Mean nearest-neighbour distance of TiO2 (I4_1/amd) as a function of strain along [100] under uniaxial stress

Sought here is the strain along [100] under uniaxial stress at which TiO2 (I4_1/amd) attains a mean nearest-neighbour distance of 1.9211 Å, within 0.0008 Å, as calculated with HSE06 in VASP. For this search, the permitted settings are -1.5, -1, -0.5 and 0 % and no others.

The search begins at -1.5 %, which gives 1.9158 Å. So far the value is too low. Since stretching a crystal usually moves its atoms apart, the next setting lies on the side that corrects this, and -1 % gives 1.9197 Å. Since the last step did not go far enough, -0.5 % is tried next, giving 1.9237 Å. Here no available setting meets the tolerance. The target of 1.9211 Å falls between the results for the adjacent settings -1 % and -0.5 %. The closest result is 1.9197 Å, from -1 %. On a straight line between the two, the target would lie at about -0.82 %.